# Identification of a crystal with a target Young's modulus among crystals that contain lithium

The aim was to find which of 13 crystals that contain lithium has a Young's modulus of 193 GPa to within 7 GPa. Candidates were calculated one after another with UPET at the PET-OMAD-S level.

Earlier calculations provide the mean nearest-neighbour distance for every candidate. These values are given below.

```
candidate	structure	mean nearest-neighbour distance (Å)
LiInTe2	I-42d	2.74
Li2Zn2AsP	P-4m2	2.49
Li2MgAg3	P-3m1	2.72
Li4Zn4As3P	P-43m	2.50
Li6GaCu	P-6m2	2.69
LiIn2Rh	Heusler	2.78
Li2ZrMoO6	R3	1.93
LiCuB2C2	Imm2	1.75
Li2AlGaTe4	I-4	2.65
LiMgCdPd	F-43m	2.78
Li3As	P6_3/mmc	2.53
LiAsF6	R-3	1.81
Na3LiTe2	Pn-3m	3.07
```

Among crystals that contain lithium, a larger mean nearest-neighbour distance has been found in earlier results to go mostly with a lower Young's modulus, and the selection was guided accordingly. The first candidate was Li6GaCu, for which a Young's modulus of 25 GPa was obtained. The value being below the target, the next candidate was LiCuB2C2, which has a smaller mean nearest-neighbour distance (1.75 Å). It gave 204 GPa. According to a linear estimate, the target corresponded to a mean nearest-neighbour distance of about 1.81 Å. The next candidate was LiAsF6 (1.81 Å), which gave 36 GPa. The search did not yield the wanted crystal. According to the rule followed and the results collected, its mean nearest-neighbour distance should lie between 1.75 Å and 1.81 Å. No candidate that remains untried has a mean nearest-neighbour distance in this interval. The closest result was obtained for LiCuB2C2, for which 204 GPa was computed.